We search 14 films that contain lead for one with an electron affinity of 3.49 eV within 0.04 eV, calculating electron affinity with HSE06 in VASP for one candidate at a time. Input structures were relaxed with PBEsol in a separate step. For each candidate, the band gap is available from earlier calculations and is given in the table below.

```
candidate        crystal structure                    film  band gap (eV)
Pb3SeS2(11-20)               P-3m1                   8.4 Å          1.832
SnPbSeS(11-20)                 R3m                   6.3 Å          0.617
Sn2PbS3(11-20)               P-3m1                   8.2 Å          1.437
CdPbS2(100)                 Pmn2_1                   7.7 Å          2.414
CsPbI3(010)                   Pnma                   9.5 Å          3.499
Pb3TeSe2(010)               P2_1/m                   8.8 Å          1.454
CdPb3S4(11-20)                R-3m                   8.2 Å          2.202
SnPb2Se3(11-20)              P-3m1                   8.5 Å          1.263
Pb4TeSe2S(110)                P4mm                   6.1 Å          1.625
SnPbTe2(11-20)                R-3m                   9.0 Å          1.065
Ba2PbSe3(001)                    –  9 Å, Ba at the surface          1.840
PbS(11-20)               NiAs type                  12.2 Å          1.165
Pb6SeS5(10-10)               P-3m1                  10.9 Å          1.280
PbCl2(110)                fluorite                  12.2 Å          4.265
```

The selection is guided by earlier results for films that contain lead: in these, the electron affinity mostly falls as the band gap rises.

1. The first calculation, for Ba2PbSe3(001), yields 2.24 eV.
2. The last value lies below the target. Moving to a smaller band gap, SnPbSeS(11-20) (0.617 eV) is calculated, and 3.81 eV is obtained.
3. Assuming a straight line through the last two results, the target lies at a band gap of about 0.866 eV. SnPbTe2(11-20) (1.065 eV) is closest and yields 3.77 eV.
4. Since the result is too high, the next candidate has a larger band gap. Pb4TeSe2S(110), with 1.625 eV, gives 3.01 eV.
5. Linear estimate: band gap of about 1.271 eV. Among the remaining candidates, SnPb2Se3(11-20) (1.263 eV) is nearest and yields 3.51 eV.

As this result lies within tolerance of the target value, this crystal is the one sought.